# A target defect formation energy among titanium vacancies

The search covers 15 titanium vacancies. The goal is a defect formation energy within 0.3 eV of 2.6 eV, computed with PBE in GPAW for one candidate after another.

Each candidate's outward shift of the neighbours is already available from earlier calculations, as shown here.

| candidate | crystal structure | defect | mean outward shift of neighbours (Å) |
|---|---|---|---|
| TiSiC2 | R3m | Ti vacancy, cell of 27 atoms | 0.071 |
| Ti2SnC | P6_3/mmc | Ti vacancy, cell of 31 atoms | 0.090 |
| Ti5Ge3 | P6_3/mcm | Ti vacancy (8-fold site), cell of 31 atoms | -0.065 |
| TiTaNbC3 | P3m1 | Ti vacancy, cell of 23 atoms | 0.056 |
| TiTaSi4 | P2_1/m | Ti vacancy, cell of 23 atoms | -0.096 |
| ZrHfTi2O8 | I-4m2 | Ti vacancy (site 2 of 2), cell of 35 atoms | 0.225 |
| HfTi2C3 | P-3m1 | Ti vacancy, cell of 23 atoms | 0.073 |
| Hf2TiC3 | P-3m1 | Ti vacancy, cell of 23 atoms | 0.086 |
| ZrTiSi4 | Amm2 | Ti vacancy, cell of 29 atoms | -0.093 |
| Ti4InSbC2 | P-6m2 | Ti vacancy (site 2 of 2), cell of 31 atoms | 0.090 |
| Ti2SiGe | Pmmm | Ti vacancy (site 1 of 2), cell of 31 atoms | -0.059 |
| TiTaAl6 | P4/mmm | Ti vacancy, cell of 31 atoms | -0.012 |
| Hf2Ti3NbC6 | C2/m | Ti vacancy (site 2 of 2), cell of 23 atoms | 0.055 |
| TiAl | P4/mmm | Ti vacancy, cell of 31 atoms | -0.021 |
| TiNb3Al2C2 | P3m1 | Ti vacancy, cell of 31 atoms | 0.075 |

In earlier results on titanium vacancies, the defect formation energy was mostly higher for those with a larger outward shift of the neighbours. This trend guides the choice.

The search starts with the Ti vacancy in Ti5Ge3, which yields 2.2 eV.

The value is too low. Moving to a larger outward shift of the neighbours, we take the Ti vacancy in Ti2SiGe, whose outward shift of the neighbours is -0.059 Å, and obtain 1.9 eV.

The Ti vacancy in Ti2SiGe goes against the rule of thumb, since its result lies further from the target. The outward shift of the neighbours alone does not decide the outcome. Since the value falls short of the target, we pick the Ti vacancy in TiAl, with a larger outward shift of the neighbours of -0.021 Å. Its result is 1.9 eV.

To raise the value, the next choice has a larger outward shift of the neighbours: the Ti vacancy in TiTaAl6, with -0.012 Å, giving 2.6 eV.

That matches the target of 2.6 eV, and the search among the crystals stops here.